For PaYO4 (I4_1/amd), the question is what biaxial strain in the (001) plane gives a minimum direct gap of 4.175 eV, within 0.030 eV. Runs at different settings were calculated in the unnamed code with HSE06. For the relaxation of the crystal structures, r2SCAN was used, a different method from the one behind these values. It should be kept in mind that runs are possible only at 0, +1.5, +3 and +4.5 %.

The search starts at 0 %, where the result is 4.703 eV. Since the first result was too high and it came from the setting at the very end of the range, the search had to move in the only direction left. This led to +1.5 %, which gave 4.540 eV. Following a straight line through the last two points, the target should be reached at about +4.9 %. At +4.5 %, the closest setting available, the result is 4.173 eV. Since this lies within the tolerance, no further runs are needed.